The question is which of 12 tantalum-doped crystals has a substitution energy of 0.5 eV, within 0.1 eV. I calculate the substitution energy with r2SCAN in the unnamed plane-wave code, one candidate at a time. The table below lists the change in volume per atom of each candidate from earlier calculations.

| candidate | crystal structure | defect | change in volume (%) |
|---|---|---|---|
| KNbO3 | R3m | Ta-doped, cell of 45 atoms | -0.28 |
| TiAl2W3C2 | P3m1 | Ta-doped, cell of 32 atoms | 0.41 |
| PaN | rock salt | Ta-doped, cell of 54 atoms | -1.33 |
| TiAl2 | I4_1/amd | Ta-doped, cell of 24 atoms | 0.14 |
| SrZrO3 | Pnma | Ta-doped, cell of 40 atoms | -0.73 |
| MoSi2 | I4/mmm | Ta-doped, cell of 27 atoms | 0.91 |
| ZrNi2Si2 | I4/mmm | Ta-doped, cell of 25 atoms | -1.47 |
| Ti6Ga2C | P4/mmm | Ta-doped, cell of 36 atoms | 0.14 |
| Ru | hcp | Ta-doped, cell of 36 atoms | 0.86 |
| IrWO5 | Amm2 | Ta-doped, cell of 28 atoms | 0.68 |
| Hf5N4 | R-3m | Ta-doped, cell of 36 atoms | -0.51 |
| Ba2Nb5O9 | P4/mmm | Ta-doped, cell of 32 atoms | -0.16 |

Earlier results for tantalum-doped crystals show that those with a larger change in volume per atom mostly have a lower substitution energy. This relation guides the choice among the candidates. For Ta-doped Ru, the first candidate, I get -0.7 eV. That is too low, so the next candidate should have a smaller change in volume per atom. I chose Ta-doped TiAl2, whose change in volume per atom is 0.14 %. It gives 0.5 eV. This is the crystal I was looking for, so the search ends here.